# Selection from crystals of two elements by effective electron mass

The task is to find, among 12 crystals of two elements, a crystal with an effective electron mass of 0.32 mₑ, within 0.03 mₑ. Candidates are calculated one at a time with r2SCAN+D4 in VASP.

Values of band gap for all candidates are available from previous calculations:

| candidate | structure | band gap (eV) |
|---|---|---|
| TeBr2 | rutile | 1.00 |
| Sb2S3 | R-3m | 0.58 |
| Rb2Te | antifluorite | 2.31 |
| GaSb | zinc blende | 0.49 |
| LiF | rock salt | 10.69 |
| Mg2C | antifluorite | 1.11 |
| Rb2Se | antifluorite | 2.22 |
| Li2Se | antifluorite | 3.45 |
| MgO | rock salt | 5.80 |
| NaF | rock salt | 7.44 |
| LiN3 | R-3m | 3.99 |
| Bi2O3 | Fd-3m | 2.84 |

Among crystals of two elements, those with a larger band gap have mostly had a larger effective electron mass in earlier results, and the search uses this as a guide.

First, NaF is calculated. Its effective electron mass is 0.57 mₑ.

This is above the target, so the next candidate has a smaller band gap: MgO, with a band gap of 5.80 eV. It gives 0.37 mₑ.

Too high. Moving to a smaller band gap, the next candidate is Li2Se (3.45 eV), with a result of 0.37 mₑ.

With the result too high, the search turns to a smaller band gap. Bi2O3, with 2.84 eV, gives 0.54 mₑ.

The result of Bi2O3 did not follow the working rule and moved away from the target. Other factors besides the band gap are involved, and further candidates are calculated. Since the value exceeds the target, a crystal with a smaller band gap is chosen next. This is Mg2C, at 1.11 eV, which gives 0.27 mₑ.

The result is too low. The next candidate, Rb2Se, has a larger band gap (2.22 eV) and gives 0.33 mₑ.

The result agrees with the target of 0.32 mₑ within the tolerance. The search ends with this crystal.